Among 17 films with (001) faces, I wanted one with an ionisation energy of 6.80 eV, to within 0.20 eV. The ionisation energy was calculated with PBE in VASP 6.6.1 for one candidate at a time. Earlier calculations already give the mean nearest-neighbour distance for all candidates. Here they are:

| candidate | crystal structure | film | mean nearest-neighbour distance (Å) |
|---|---|---|---|
| LiCl(001) | rock salt | 7.7 Å | 2.513 |
| YN(001) | rock salt | 12.3 Å | 2.376 |
| LaScO3(001) | Pnma | 5.7 Å | 2.103 |
| HfO2(001) | I4_1/amd | 10.6 Å | 2.067 |
| HfGeO4(001) | I4_1/a | 5.3 Å | 1.847 |
| BaWO4(001) | I4_1/a | 9.7 Å | 1.964 |
| Rb2KI3(001) | – | 11 Å, Rb at the surface | 3.594 |
| CsCl(001) | rock salt | 3.5 Å | 3.538 |
| KSbSe2(001) | P2/c | 12.5 Å | 2.762 |
| CoSbS(001) | P2_13 | 5.8 Å | 2.284 |
| NaSb(001) | P2_1/c | 11.2 Å | 3.057 |
| NaBiO2(001) | C2/c | 9.6 Å | 2.186 |
| PbSe(001) | rock salt | 12.4 Å | 2.892 |
| KNaTe(001) | Pnma | 18.8 Å | 3.231 |
| TaAlO4(001) | P2/c | 4.9 Å | 1.841 |
| KIO4(001) | I4_1/a | 6.5 Å | 1.976 |
| Ba2HfO4(001) | I4/mmm | 20.3 Å | 2.285 |

Among films with (001) faces, a larger mean nearest-neighbour distance has mostly gone with a lower ionisation energy in earlier results, so I let that guide which candidate to try.

1. The search starts at YN(001), whose ionisation energy is 3.22 eV.
2. To bring the value up I chose TaAlO4(001), with a smaller mean nearest-neighbour distance (1.841 Å). It gives 6.77 eV.

That matches the target of 6.80 eV within the tolerance, so this crystal is the one, found after two runs.